The task was to find the strain along [1-100] under uniaxial stress at which the mean nearest-neighbour distance of TiMoTe4 (P-6m2) reached 2.7559 Å, within 0.0004 Å. This was answered with calculations using rev-vdW-DF2 in VASP. Only the settings -1, 0, +1 and +2 % were accessible to the calculations.

At +1 %, the first calculation gave 2.7571 Å. So far the value had been too high. It is established that stretching a crystal usually moves its atoms apart, so 0 % was chosen for the next run, and it gave 2.7562 Å. This was close enough to the target, and we stopped the search at that point.